In this example we had 13 films with (100) faces and wanted to find one with an ionisation energy of 6.009 eV, within 0.100 eV. We calculated the ionisation energy with PBEsol in GPAW 26.7.0, one candidate at a time.

The band gap of each candidate was already known from earlier calculations. We listed these values in the table below.

```
candidate	crystal structure	film	band gap (eV)
ZnP2(100)	Pna2_1	9.2 Å	1.255
SiGe(100)	Pmma	3.9 Å, H-capped	2.097
SiGeN2O(100)	P2_1	4.8 Å	2.688
MgGeO3(100)	Pnma	10.3 Å	2.106
Al2AsP(100)	Pmn2_1	9.9 Å	0.799
BaCaZr2O6(100)	Imm2	8.8 Å	3.531
Zr4As4C(100)	I4/mmm	9.3 Å	0.281
LiGaSeS(100)	Pmn2_1	3.9 Å	2.382
Cd3Br4F2(100)	I4/mmm	11.9 Å	1.778
BaTa2O6(100)	Pbam	9.1 Å	2.741
Ga5Sb4As(100)	I-4	14.3 Å	0.612
Al3Sb2P(100)	Imm2	4.2 Å	1.585
RbTlO(100)	P4/nmm	12.7 Å	0.512
```

Among films with (100) faces, a larger band gap had mostly gone together with a higher ionisation energy in earlier results. This pattern helped us decide which candidate to try. The search started with SiGeN2O(100). The calculation gave 6.940 eV. The result was above the target. We therefore picked Al3Sb2P(100), with a smaller band gap of 1.585 eV, and got 5.413 eV. We drew a straight line through the last two results. It reached the target at a band gap of about 2.016 eV, so we took SiGe(100), the closest remaining candidate at 2.097 eV. It gave 4.985 eV. With SiGe(100) the value went the wrong way, even though the rule of thumb said otherwise. The band gap was clearly not the only factor. We kept searching. We were below the target. Following the rule of thumb, we tried LiGaSeS(100), whose band gap of 2.382 eV is larger. The result was 6.021 eV. This crystal met the target of 6.009 eV within the tolerance, so we stopped.